The target is a Young's modulus of 246 GPa, with a tolerance of 8 GPa, and the candidates are 11 crystals of space group P3m1. Their Young's modulus is calculated one by one with PET-OMat-S in UPET 0.3.1.

Earlier calculations give the volume per atom for each candidate, as shown in the following table.

| candidate | volume per atom (Å³) |
|---|---|
| GaAlP2 | 20.89 |
| Mg3HgS4 | 24.03 |
| Zn8Te3SeS4 | 24.04 |
| Mg2Zn4SeS5 | 21.73 |
| RuW3N4 | 11.77 |
| Ti2Si3C5 | 11.59 |
| CoNiRu | 12.03 |
| Mg2Hg2SeS3 | 25.90 |
| Fe2Co7Pt | 11.68 |
| B3SbAsP | 14.68 |
| Zn3Te2Se | 27.57 |

Earlier results for crystals of space group P3m1 indicate that a larger volume per atom mostly goes together with a lower Young's modulus. The choice of candidates was based on this.

The first candidate is Zn3Te2Se, and its Young's modulus comes out as 57 GPa. Since the result lies below the target, the next candidate should have a smaller volume per atom. This is B3SbAsP, with 14.68 Å³, and its calculation gives 243 GPa. The result agrees with the target of 246 GPa within the tolerance, and the search among the crystals ends here.